At what strain along [11-20] under uniaxial stress does the volume per atom of InN (wurtzite) reach 15.55 Å³, within 0.01 Å³? Calculations with r2SCAN in VASP 6.6.1 answer the question. Runs were possible at a fixed set of values, namely -2.4, -1.6, -0.8 and 0 %.

The search begins at 0 %, which gives 15.64 Å³.
The value stands too high at this point. Because stretching a crystal usually gives it more volume, the right move is clear. The search goes to -1.6 %. There it finds 15.54 Å³.
The value falls within the tolerance. With two runs, the search is complete.